**Biaxial strain in the (11-20) plane needed to reach a target density in Co2Ni2Pt (R3m)**

Using EAM in LAMMPS 22 Jul 2025, we determine at which biaxial strain in the (11-20) plane the density of Co2Ni2Pt (R3m) comes to 11.977 g/cm³, within 0.030 g/cm³. For this question, results exist at 0, +1.2, +2.4 and +3.6 % only.

The search starts at 0 %, and the value there is 12.127 g/cm³. The value so far is too high. Since stretching a crystal usually lowers its density, the next setting to try is +2.4 %, which gives 11.798 g/cm³. From the last two runs, a linear estimate places the target at roughly +1.1 %. The next run is at +1.2 %, the closest available setting, and yields 11.967 g/cm³. This is within the tolerance, so the search ends here.